The question here is which pressure gives Ga4TeSe3 (P3m1) a minimum direct gap of 0.425 eV, within 0.001 eV, and we settled it with PBE+D3(BJ) calculations in VASP 6.6.1. The available runs are restricted to 0, 1, 2, 3 and 4 GPa, and intermediate settings were not computed.

Starting at 4 GPa, we obtain 0.579 eV. With the first run at an extreme setting giving too high a value, there was only one way to go, and 2 GPa was run next, giving 0.463 eV.

A linear estimate from the last two runs points to about 1.3 GPa. We used 1 GPa, as near to this as possible, and found 0.428 eV. Since the value moved toward the target without reaching it, we went on to 0 GPa, which yields 0.425 eV. The target, 0.425 eV, is thus reached within the tolerance after four runs, and the search ends.